The task is to find the pressure at which the change in volume per atom of Pt (fcc) reaches −1.9 %, within 0.1 %. We answer it with PBEsol calculations in VASP. Calculations are available only at 1.5, 3, 4.5 and 6 GPa, so the answer has to be chosen from among these settings.

The search opens with a run at 3 GPa, which gives −1.0 %.

The value is above the target, but one run alone does not show the direction, so we try 4.5 GPa next and obtain −1.5 %.

On a straight line through the last two points, the target lies at about 5.7 GPa. The closest setting we can use is 6 GPa, and there the result is −1.9 %.

This meets the target of −1.9 % within the tolerance, which ends the search.

For reference, all of these runs are collected in the following table in the order they were made.

```
pressure (GPa)	change in volume (%)
3	-1.0
4.5	-1.5
6	-1.9
```